# Setting thickness of a film with (010) faces to obtain a target density of states near the Fermi level for WMo2 (Fmmm)

This search looked for the thickness of a film with (010) faces that brought the density of states near the Fermi level of WMo2 (Fmmm) to 1.043 states/eV per atom, with a tolerance of 0.010 states/eV per atom, using PBE in Quantum ESPRESSO 7.5. The workflow allowed runs at 4.5, 6.7, 9 and 11.2 Å and at no other settings.

The first run, at 11.2 Å, gave 0.775 states/eV per atom. The first run sat at one end of the range of settings and fell short of the target. With settings left on one side only, 9 Å was chosen next. It gave 0.934 states/eV per atom. The previous step moved in the right direction without reaching the target, so the search continued at 6.7 Å, which gave 0.938 states/eV per atom. Continuing in the same direction, the next run was made at 4.5 Å. The result was 1.036 states/eV per atom. With the result within the tolerance around the target of 1.043 states/eV per atom, the search was complete after four runs.